## Target density in crystals of two elements: candidate search

Among 10 crystals of two elements, one with a density of 6.7 g/cm³ ± 0.2 g/cm³ is sought. Each candidate is calculated in turn, using BLYP+D3(BJ) in VASP 6.6.1. Known mean atomic mass for all candidates:

| candidate | mean atomic mass (u) |
|---|---|
| TaSi2 (P6_422) | 79 |
| HgTe (Cmcm) | 164 |
| Ni2Si (Pnma) | 48 |
| Al2O3 (P-6m2) | 20 |
| PtS2 (CdI2 type) | 86 |
| TiAl (CsCl type) | 37 |
| PbTe (CsCl type) | 167 |
| NaCl (rock salt) | 29 |
| Na3In (Fm-3m) | 46 |
| SnO2 (Pnnm) | 50 |

Among crystals of two elements, a higher mean atomic mass mostly goes with a higher density, according to earlier results. The search uses this.

First candidate: Al2O3. Its density is 3.4 g/cm³. The value is too low. PtS2, with a higher mean atomic mass of 86 u, comes next and gives 8.2 g/cm³. Linear estimate: target at mean atomic mass ≈ 65 u. The closest remaining candidate, TaSi2 at 79 u, gives 9.2 g/cm³. The value for TaSi2 departs from the target, against expectation from mean atomic mass. Other factors matter. The search continues. A candidate with a lower mean atomic mass should bring the value down. The next one is NaCl, whose mean atomic mass is 29 u, and it gives 2.3 g/cm³. A straight line through the last two results puts the target at a mean atomic mass of about 61 u. Nearest among those left: SnO2 (50 u), giving 6.7 g/cm³. SnO2 meets the target of 6.7 g/cm³ with 6.7 g/cm³, after five runs.